Among 10 crystals that contain silicon, one with a band gap within 0.07 eV of 1.91 eV is sought. Calculations are performed with LDA in PySCF for a single candidate at a time. The geometries were taken from an earlier relaxation with PBEsol. The mean atomic mass of each candidate is already known and is listed below.

| candidate | mean atomic mass (u) |
|---|---|
| SiGe3 (P-4m2) | 61.5 |
| SiGe (P3m1) | 50.4 |
| Ag2HgSiTe3S (Cm) | 107.4 |
| TaWSi2Ge2 (C2/m) | 94.4 |
| ErSi2 (P6/mmm) | 74.5 |
| Si3GeC4 (P-43m) | 25.6 |
| HfSiO4 (I4_1/amd) | 45.1 |
| Zr2Si3GeN8 (R3m) | 32.2 |
| ZrSiC2 (R3m) | 35.8 |
| SiO2 (fluorite) | 20.0 |

For crystals that contain silicon, earlier results indicate that the band gap is mostly smaller where the mean atomic mass is higher. This trend is used to choose the next candidate. Zr2Si3GeN8 is calculated first. Its band gap is 1.17 eV. As the result falls short of the target, the next candidate should have a lower mean atomic mass. SiO2, at 20.0 u, is chosen and yields 1.87 eV. This result matches the target within the tolerance, so the crystal is the one being looked for. The search required two runs.